I searched 10 crystals of space group P-6m2 that contain oxygen for a minimum direct gap of 2.89 eV, with a tolerance of 0.10 eV, calculating one candidate at a time with HSE06@PBE in GPAW 26.7.0. The crystal structures come from a prior PBEsol relaxation.

The mean atomic mass is already known for every candidate, as listed below.

<table>
<tr><th>candidate</th><th>mean atomic mass (u)</th></tr>
<tr><td>Y2GaInO6</td><td>46</td></tr>
<tr><td>BaCaO2</td><td>52</td></tr>
<tr><td>HfSiO4</td><td>45</td></tr>
<tr><td>HfGeO4</td><td>53</td></tr>
<tr><td>CaPbO2</td><td>70</td></tr>
<tr><td>SrCaO2</td><td>40</td></tr>
<tr><td>AlGaIn2O6</td><td>42</td></tr>
<tr><td>BaSrO2</td><td>64</td></tr>
<tr><td>KSrCO3F</td><td>29</td></tr>
<tr><td>GaInBi2O6</td><td>70</td></tr>
</table>

Among crystals of space group P-6m2 that contain oxygen, a higher mean atomic mass has mostly gone with a smaller minimum direct gap in earlier results. I relied on that when picking candidates.

For HfGeO4, my first candidate, the minimum direct gap is 6.04 eV. This is too high, so a crystal with a higher mean atomic mass is next: CaPbO2, with 70 u. It gives 2.88 eV. So this crystal is the answer, after two runs.